### Identification of a crystal with a target elastic constant C33 among crystals of space group P-6

For a set of 9 crystals of space group P-6, a candidate with an elastic constant C33 of 199.2 GPa, within 20.0 GPa, was sought. The calculations were performed with UPET 0.3.1 and PET-OMat-S, one candidate at a time.

Values of the mean nearest-neighbour distance are available from earlier calculations for all candidates and are collected in the following table.

```
candidate,mean nearest-neighbour distance (Å)
Ta2NbN3,2.089
Sr2CuS3,2.442
Ti6AlBSb,2.556
TaNb2Cr3C6,1.982
Mg5Co9P7,2.297
Si3Sn3P8,2.351
Hf3Ge3N8,1.919
Ta3NbV2N6,2.060
Zr2HfW3N6,2.077
```

For crystals of space group P-6, earlier results indicate that the elastic constant C33 is mostly lower when the mean nearest-neighbour distance is larger. This relation was applied in selecting the candidates.

The search was started with TaNb2Cr3C6, giving 550.6 GPa. A crystal with a larger mean nearest-neighbour distance was required, since the result was too high. For Mg5Co9P7, with 2.297 Å, the calculation yielded 206.5 GPa. This crystal matches the target of 199.2 GPa within the tolerance and was accordingly taken as the result of the search.